# Screening crystals that contain aluminium by band gap

Goal: among 12 crystals that contain aluminium, find one whose band gap is 3.40 eV within 0.10 eV. Method: SCAN calculations in GPAW, one candidate after another. All structures had first been relaxed with r2SCAN. The properties were then calculated with another method.

The table below lists the mean atomic mass of each candidate, which is already known.

```
candidate      structure  mean atomic mass (u)
Al4SbAsP2          P-42m                  45.8
Al6SbAs3P2          P3m1                  47.5
Al3SbAs2            P3m1                  58.8
ScAl6Ga4InN12         P1                  32.0
Al6As5P               Pm                  47.3
AlIn2BN4              Pm                  40.4
Al3As2P               Cm                  43.6
GaAlN2             P-4m2                  31.2
Mg2AlCuS4          I-42m                  33.4
Zn2Al3InO8            Cm                  32.5
TiNbAl2Co2Pt2       Pmmm                  87.8
Y2ScAlO6          P4/mmm                  34.6
```

Earlier results for crystals that contain aluminium show that those with a higher mean atomic mass mostly have a smaller band gap. This rule guides the choice of the next candidate.

Candidate 1 is Zn2Al3InO8, with a calculated band gap of 2.73 eV.

The result is below the target. The next choice is a crystal with a lower mean atomic mass: GaAlN2, at 31.2 u. It gives 3.43 eV.

This result is within the tolerance, so this is the crystal being sought.